Tuning the density of V3Co (Pm-3n) by strain along [110] under uniaxial stress

Goal: find the strain along [110] under uniaxial stress at which V3Co (Pm-3n) has a density of 7.203 g/cm³, within 0.004 g/cm³. We use HSE03 calculations in the unnamed plane-wave code. The data set covers 0, +1, +2 and +3 % and no other settings.

First run: at +3 %, 7.173 g/cm³. The value so far is too low. Since stretching a crystal usually lowers its density, the next run uses +1 %. It gives 7.234 g/cm³.

A linear estimate from the last two runs gives about +2.0 %. We run at the nearest setting, +2 %, and get 7.203 g/cm³. This matches the target of 7.203 g/cm³ within the tolerance. The search stops after three runs.